# Search over pressure for a target density in InCd2SbO2 (I4/mmm)

At which pressure does the density of InCd2SbO2 (I4/mmm) come to 7.484 g/cm³, within 0.040 g/cm³? Calculations with WC in SIESTA are used to answer this. The available settings were limited to 0, 2.5, 5 and 7.5 GPa.

The search begins at 0 GPa, with a result of 7.400 g/cm³. With the value too low, the choice of the next setting follows from the fact that pressure raises the density. It is 5 GPa, with a result of 7.768 g/cm³. The target lies between the results at 0 GPa and 5 GPa, so the next run is at 2.5 GPa, between them. It gives 7.590 g/cm³. None of the settings meets the tolerance. The results for 0 GPa and 2.5 GPa, which are neighbours, lie on either side of 7.484 g/cm³. Closest is 0 GPa with 7.400 g/cm³, and linear interpolation between the two places the target near 1.1 GPa.

The table that follows gives every run in the sequence in which it was carried out.

| pressure (GPa) | density (g/cm³) |
|---|---|
| 0 | 7.400 |
| 5 | 7.768 |
| 2.5 | 7.590 |